Calculations with PBE in VASP show at which biaxial strain in the (0001) plane the Fermi velocity of WMoN2 (P-3m1) comes to 7.134 ×10⁵ m/s, within 0.010 ×10⁵ m/s. The available settings are 0, +0.8, +1.6 and +2.4 %. No others can be used.

First, a run at +1.6 %. It gives 7.032 ×10⁵ m/s.

The result falls short of the target. We need a second point to find the direction. At +0.8 % we get 7.131 ×10⁵ m/s. This is close enough to the target of 7.134 ×10⁵ m/s. The search stops here.